## Finding the biaxial strain in the (0001) plane at which GaIn3As4 (R3m) reaches a wanted volume per atom

We look for the biaxial strain in the (0001) plane at which GaIn3As4 (R3m) has a volume per atom of 26.802 Å³ (to within 0.050 Å³), using PBEsol in the unnamed code. Runs can be performed at -0.8, 0, +0.8 and +1.6 %, but not at any intermediate setting.

The first calculation, at -0.8 %, yields 26.515 Å³. So far the value is too low. We know that stretching a crystal usually gives it more volume, so the search continues with +0.8 % and obtains 27.122 Å³. Drawing a straight line through the latest two points puts the target near -0.04 %. At 0 %, the closest setting, the result is 26.818 Å³. The result falls within the tolerance, and no further runs are needed.